The goal is a density of 8.5 g/cm³, within 0.3 g/cm³, among 9 crystals that contain carbon. The candidates are calculated one by one with r2SCAN in GPAW.

The following table lists the mean atomic mass of all candidates, which is already available.

| candidate | structure | mean atomic mass (u) |
|---|---|---|
| Ge11C | P3m1 | 67.6 |
| Ta3NbSiC3 | Immm | 87.5 |
| SiGeC6 | P-4m2 | 21.6 |
| Cr6C5 | C2/m | 33.8 |
| Nb4SiC3 | P6_3/mmc | 54.5 |
| LaLuB4C4 | P4/m | 40.5 |
| Hf2CN | Pm | 95.7 |
| HfNbSiC | R3m | 77.9 |
| MgSb2C2 | P-3m1 | 58.4 |

Earlier results for crystals that contain carbon show that those with a higher mean atomic mass mostly have a higher density, and this guides which candidate to try next. A first calculation for LaLuB4C4 gives a density of 6.3 g/cm³. Because the result is too low, we choose MgSb2C2 next, whose mean atomic mass of 58.4 u is higher. Its value is 5.4 g/cm³. Contrary to the rule of thumb, MgSb2C2 takes us further from the target, which shows that the mean atomic mass alone does not decide the outcome. We carry on from here. Because the result is too low, we choose Ta3NbSiC3 next, whose mean atomic mass of 87.5 u is higher. Its value is 11.6 g/cm³. Drawing a straight line through the two latest results suggests a mean atomic mass of roughly 73.0 u. The closest remaining crystal is HfNbSiC, at 77.9 u, which yields 8.7 g/cm³. This is the crystal we were looking for, so the search ends here, after four runs.